Target: density of states near the Fermi level of 0.543 states/eV per atom ± 0.030 states/eV per atom among 13 crystals that contain lanthanum. Candidates are calculated one by one with r2SCAN in the unnamed plane-wave code.

The table lists the volume per atom of each candidate, taken from earlier calculations.

```
candidate            volume per atom (Å³)
LaGa3Rh (I4mm)                     19.754
LaRhSi3 (I4mm)                     18.012
LaPd2Ge2 (I4/mmm)                  19.472
LaIr2Si2 (I4/mmm)                  17.654
LaGa2 (I4_1/amd)                   23.805
La2NiSiTe6 (P4/mmm)                28.796
LaNbInC (P6_3mc)                   19.953
LaIrGe3 (I4mm)                     19.988
LaScGe (I4/mmm)                    25.915
LaIr3Ge2 (P6/mmm)                  17.699
LaC6 (Pm-3m)                       10.652
LaGaRu (P4/nmm)                    22.956
La3YN (Pm-3m)                      28.783
```

In earlier results for crystals that contain lanthanum, volume per atom and density of states near the Fermi level mostly rise together: a larger volume per atom goes with a higher density of states near the Fermi level. The next candidate is chosen on that basis.

First candidate: LaNbInC, density of states near the Fermi level 0.641 states/eV per atom. Too high, so a crystal with a smaller volume per atom is next: LaRhSi3 (volume per atom 18.012 Å³). It gives 0.335 states/eV per atom. Linear estimate: target near volume per atom 19.331 Å³. LaPd2Ge2, at 19.472 Å³, is closest among those left and gives 0.505 states/eV per atom. A linear estimate puts the target at a volume per atom of about 19.798 Å³. LaGa3Rh comes nearest with 19.754 Å³ and yields 0.562 states/eV per atom. LaGa3Rh meets the target with 0.562 states/eV per atom.